The target is an ionisation energy of 4.6 eV within 0.1 eV. Candidates are 8 films that contain scandium, calculated successively with PBE0 in the unnamed plane-wave code. All crystal structures had been relaxed with PBE prior to these calculations.

Earlier calculations give the band gap of each candidate:

| candidate | crystal structure | film | band gap (eV) |
|---|---|---|---|
| Y2ScInN4(100) | I4/mmm | 11.9 Å | 1.92 |
| ScAl3Ga2N6(010) | C2/m | 8.9 Å | 2.01 |
| YSc2N3(010) | C2/m | 14.8 Å | 1.79 |
| Sc2SeC(11-20) | R3m | 7.6 Å | 2.39 |
| ScPO4(100) | I-4 | 5.7 Å | 7.34 |
| YScInN3(100) | Imm2 | 10.0 Å | 1.45 |
| ScAl2InO6(010) | P2_1/c | 7.7 Å | 3.82 |
| ScN(001) | rock salt | 6.8 Å | 1.91 |

The choice is guided by earlier results for films that contain scandium: those with a larger band gap mostly have a higher ionisation energy.

We start with Y2ScInN4(100), whose ionisation energy comes out as 4.3 eV. Too low. A larger band gap is needed, so Sc2SeC(11-20) (band gap 2.39 eV) is calculated, giving 4.6 eV. The search stops here: this is the crystal sought.